The question addressed is which strain along [010] under uniaxial stress gives Fe2CoNi4Pd (C2/m) a uniaxial stress of 1.260 GPa to within 0.200 GPa. The answer comes from a series of MACE-MPA-0 calculations in MACE 0.3.16. No runs can be made between the listed settings, which are -1.5, -0.75, +0.75 and +1.5 %.

At +1.5 %, the starting point, the result is 2.337 GPa.

The value obtained so far is too high. Because more stretching needs more tensile stress, the search moves to −0.75 %, which gives −1.168 GPa.

The linear estimate from the last two runs is about +0.81 %. Taking the nearest available setting, +0.75 %, the calculation gives 1.173 GPa.

The result is within the tolerance, so the workflow accepts it and stops the search.